Dependence of the mean nearest-neighbour distance of InAlN2 (I-42d) on thickness of a film with (110) faces

We searched for the thickness of a film with (110) faces at which the mean nearest-neighbour distance of InAlN2 (I-42d) equals 1.8886 Å to within 0.0020 Å. All runs used SevenNet-0+D3(BJ) as implemented in SevenNet 0.13.0. Calculations are available only at 5, 6.7, 8.4 and 10.1 Å.

A first calculation at 8.4 Å yielded 1.9211 Å.

The result exceeded the target. A second run at 5 Å was needed to see which way to move, and it gave 1.8898 Å.

This lies within the tolerance of the target value. No further runs are needed.